Task: find the biaxial strain in the (001) plane at which the density of AlGa2N3 (I-4m2) reaches 5.22 g/cm³, within 0.01 g/cm³. Calculations use PET-MAD-S 1.6 in UPET 0.3.1. Only -1, -0.5, 0, +0.5 and +1 % are available as settings for the runs.

A first run at -1 % gives a value of 5.27 g/cm³. The result so far is too high, and stretching a crystal usually lowers its density. On that basis the search continues with 0 %, which returns 5.22 g/cm³. This agrees with the target within tolerance, which ends the search.